Among 12 crystals that contain nitrogen, one with an effective hole mass of 0.283 mₑ ± 0.060 mₑ is to be found. SCAN calculations in GPAW are made for one candidate at a time.

The band gap of each candidate, known from earlier calculations, is listed in the table below.

```json
[
  {"candidate": "GaAl3N4 (P-43m)", "band gap (eV)": 4.040},
  {"candidate": "GaInN2 (P3m1)", "band gap (eV)": 0.603},
  {"candidate": "RbN3 (P4/mmm)", "band gap (eV)": 4.261},
  {"candidate": "AlBN2 (P3m1)", "band gap (eV)": 4.854},
  {"candidate": "GaAlN2 (P3m1)", "band gap (eV)": 3.328},
  {"candidate": "NaTaN2 (R-3m)", "band gap (eV)": 1.599},
  {"candidate": "NaSbN2 (R-3m)", "band gap (eV)": 2.140},
  {"candidate": "NaNbN2 (R-3m)", "band gap (eV)": 1.377},
  {"candidate": "BaTaNO2 (P4/mmm)", "band gap (eV)": 0.627},
  {"candidate": "InBN2 (P3m1)", "band gap (eV)": 1.162},
  {"candidate": "ScBN2 (P3m1)", "band gap (eV)": 2.477},
  {"candidate": "BN (wurtzite)", "band gap (eV)": 5.732}
]
```

For crystals that contain nitrogen, earlier results indicate that the effective hole mass is mostly larger when the band gap is larger. This trend was applied when selecting candidates. BN is calculated first, and its effective hole mass comes out as 0.664 mₑ. The result is above the target. AlBN2, whose band gap is smaller (4.854 eV), is calculated next, and 0.784 mₑ is obtained. Against the rule of thumb, AlBN2 led further from the target, which shows that more than the band gap matters. The search is continued nonetheless. With the result above the target, GaAl3N4 is calculated next, as its band gap of 4.040 eV is smaller. This yields 0.641 mₑ. Following a straight line through the last two results, a band gap of about 2.002 eV should fit. NaSbN2, with 2.140 eV, is the nearest remaining and gives 1.768 mₑ. The result for NaSbN2 moved away from the target, against the rule of thumb, so the band gap is not all that counts. The search is continued. Since the value is too high, a smaller band gap is looked for. GaInN2 (0.603 eV) is chosen and gives 0.226 mₑ. The search is complete at this point. The crystal sought is this one, found after five runs.